# Setting the number of layers to reach a chosen ionisation energy in MoS2 (P6_3/mmc)

The task is to set the number of layers so that the ionisation energy of MoS2 (P6_3/mmc) is 5.627 eV, give or take 0.040 eV. We use LDA calculations in PySCF 2.15.1. Before these calculations, the structures had been relaxed with a different method, PBE+D3(BJ). The runs are limited to 1, 2, 3 and 5 layers.

At 5 layers, the first run gives 5.463 eV. The search started at one end of the range, and the result was too low. That leaves only the settings on one side. I chose 3 layers for the next run. The result was 5.530 eV.

The last step went the right way, but not far enough. So we go further, to 2 layers. This gives 5.650 eV. This is within the tolerance, and the search is finished.